The aim is to find the pressure at which the volume per atom of K2TeBrF6 (Fm-3m) reaches 21.134 Å³, within 0.100 Å³. This is determined by calculations with r2SCAN in GPAW 26.7.0. Runs can be carried out at 0, 1, 2, 3 and 4 GPa only.

The first run, at 0 GPa, gives 23.851 Å³. The present value is too high. As pressure lowers the volume per atom, the appropriate next setting is 2 GPa. The calculation at this setting gives 21.572 Å³. The last step went in the right direction but not far enough, so the next run is made further on, at 3 GPa. It gives 20.836 Å³. For the neighbouring settings 2 GPa and 3 GPa, the calculated values enclose the target of 21.134 Å³. Neither is within the tolerance, so the search closes without a result. The closest value, 20.836 Å³, belongs to 3 GPa, and a linear estimate places the target near 2.6 GPa.

A complete record of the runs described above, in the order of execution, is given below.

```
pressure (GPa)  volume per atom (Å³)
0                             23.851
2                             21.572
3                             20.836
```